# Search among crystals of space group I-4m2 for a target formation energy

Among 9 crystals of space group I-4m2, the search looks for a formation energy of 0.286 eV/atom, allowing 0.030 eV/atom. Each candidate is calculated separately with PBE in GPAW.

From earlier calculations, the mean nearest-neighbour distance is known for each candidate. The values are:

| candidate | mean nearest-neighbour distance (Å) |
|---|---|
| ZrPtRuSi2 | 2.49 |
| Ga2GeTe4 | 2.83 |
| AlGa2As3 | 2.49 |
| BaCoCuAs2 | 2.61 |
| TiPtRuSi2 | 2.46 |
| HfPtRuSi2 | 2.48 |
| GePb | 2.97 |
| AlIn2Sb3 | 2.78 |
| NbAl2Ni | 2.69 |

Previous results on crystals of space group I-4m2 indicate that the formation energy is mostly higher when the mean nearest-neighbour distance is larger. This trend directs the search.

The calculation for HfPtRuSi2 comes first and yields −0.755 eV/atom. The value is too low. The candidate Ga2GeTe4 has a larger mean nearest-neighbour distance, 2.83 Å, and its result is −0.073 eV/atom. Too low. A crystal with a larger mean nearest-neighbour distance is chosen, GePb (2.97 Å), and gives 0.284 eV/atom. The crystal meets the criterion, so no further candidate is needed. Total: three runs.